Formation energy across a set of crystals that contain aluminium

Using PBE in VASP 6.6.1, the formation energy of 12 crystals that contain aluminium is calculated one candidate at a time until one lies within 0.03 eV/atom of -1.17 eV/atom. The following table gives each candidate with its mean nearest-neighbour distance, taken from earlier calculations.

```
candidate	structure	mean nearest-neighbour distance (Å)
YAl2N3	P-3m1	2.1543
Al5GaIn6As2P10	P1	2.4411
AlGa2BN4	Cm	1.7533
AlGaSbP	I2_12_12_1	2.4910
Al2InAs2N	I-4m2	2.2775
AlGa2P3	C222_1	2.3814
AlCu3Ag	R3m	2.6108
AlGaS3	C2/m	2.3166
AlIn2Sb2P	C2/m	2.6685
AlNi12Si2Ge	I4/mmm	2.4691
Al3Ga3P5N	Cm	2.2333
Al8PtRh2Ru	C2/m	2.5366
```

Among crystals that contain aluminium, a larger mean nearest-neighbour distance has mostly gone with a higher formation energy in earlier results, and the search uses this as a guide. The search begins with AlGaS3. Its formation energy is -0.82 eV/atom. The value is too high, so we turn to YAl2N3, whose mean nearest-neighbour distance is smaller at 2.1543 Å. Its result is -1.15 eV/atom. This result lies within the tolerance, so this crystal is the one looked for.